The task in this exercise is to find the share of Mg replaced by Zn that brings the band gap of MgO (rock salt) to 3.305 eV, to within 0.500 eV, using PBEsol as implemented in VASP 6.6.1. Calculations are available only at the following settings: 0, 25, 50 and 75 %.

We begin at 0 % and obtain 4.651 eV.

Our first choice was an extreme setting, and it produced a value that is too high. Only one side of the range is left to search. Running 25 % gives 2.195 eV. The settings 0 % and 25 % are neighbours, and the target of 3.305 eV lies between their results, yet neither result is close enough. The nearer one is 25 %, with 2.195 eV. A straight line between the two results reaches the target at about 14 %.